Among 10 crystals of space group R-3m, is there one whose density comes to 3.7 g/cm³, within 0.3 g/cm³? The density of each candidate is worked out in turn, using PBE in the unnamed code.

What we do know beforehand is the mean atomic mass of every candidate, as follows.

```
candidate	mean atomic mass (u)
PbTe2	154
NiCu	61
Si3Bi2Te2	108
Pb3O2	131
Ca2B	30
NaZr2	68
AlH	14
Zn2CdTe3	104
Al3O4	21
Si4Se3	50
```

Previous results for crystals of space group R-3m suggest a useful rule: where the mean atomic mass is higher, the density is mostly higher too. The search makes use of this. The first candidate is Zn2CdTe3, with a density of 5.8 g/cm³. That is too high, so the next candidate should have a lower mean atomic mass: NaZr2, with 68 u. It gives 4.4 g/cm³. From the last two results, the linear estimate is a mean atomic mass of about 50 u. Si4Se3 comes nearest among those not yet tried, with 50 u, and gives 3.8 g/cm³. This is the crystal being sought, so the search ends here.